The question addressed here is which of 13 films with (110) faces that contain germanium reaches a work function of 4.61 eV, allowing a deviation of 0.03 eV. Candidates were calculated singly with PBE in GPAW 26.7.0.

Earlier calculations provide the mean nearest-neighbour distance for every candidate, as given in the following table.

| candidate | crystal structure | film | mean nearest-neighbour distance (Å) |
|---|---|---|---|
| Sr2Ge(110) | Pnma | 4.4 Å | 3.1202 |
| LiAgPdGe(110) | – | 9 Å, Pd at the surface | 2.6222 |
| NiPtSiGe(110) | P4mm | 9.5 Å | 2.4229 |
| WMoSi2Ge2(110) | P4mm | 4.6 Å | 2.5499 |
| TiMoSi2Ge2(110) | F222 | 4.2 Å | 2.5801 |
| Pd2SiGe(110) | P4/mmm | 8.6 Å | 2.5499 |
| W2Si2GeC(110) | – | 9 Å, C at the surface | 2.2073 |
| TaW2Si2Ge(110) | – | 9 Å, Ta at the surface | 2.5833 |
| TiSiGe(110) | F222 | 6.4 Å | 2.4800 |
| Ni2SiGe(110) | Pmm2 | 4.6 Å | 2.3497 |
| MoGe2(110) | I4/mmm | 9.4 Å | 2.6140 |
| ZrTiSi2Ge2(110) | F222 | 8.8 Å | 2.5680 |
| AlGeAsSe(110) | P4/mmm | 13.7 Å | 2.6380 |

Earlier results for films with (110) faces that contain germanium show that those with a larger mean nearest-neighbour distance mostly have a smaller work function. This tendency guides the choice of the next candidate. A first calculation on AlGeAsSe(110) yields 4.16 eV. The next candidate is TiSiGe(110), selected for its smaller mean nearest-neighbour distance of 2.4800 Å, since the previous value was too low. Its result is 4.59 eV. The result falls within the tolerance, so this crystal is the one that was looked for, and the search ends after two runs.